Dependence of the effective hole mass of TiO2 (Pbca) on shear strain between [010] and [001]

The search described here concerns the shear strain between [010] and [001] at which the effective hole mass of TiO2 (Pbca) attains 1.54 mₑ, allowing a deviation of 0.01 mₑ. It relies on calculations with PBEsol, run in Quantum ESPRESSO. The set of permitted settings comprises 0, +2.25, +4.5 and +6.75 % and nothing beyond these.

The search begins at 0 %, where the result is 1.46 mₑ. A result below the target at the outermost setting leaves only one direction open for the search. The calculation proceeds to +2.25 %, which gives 1.48 mₑ. Since the previous change was in the right direction but too small, the setting is advanced to +4.5 %, where the result is 1.54 mₑ. The value falls within the accepted tolerance, which brings the search to an end after three runs.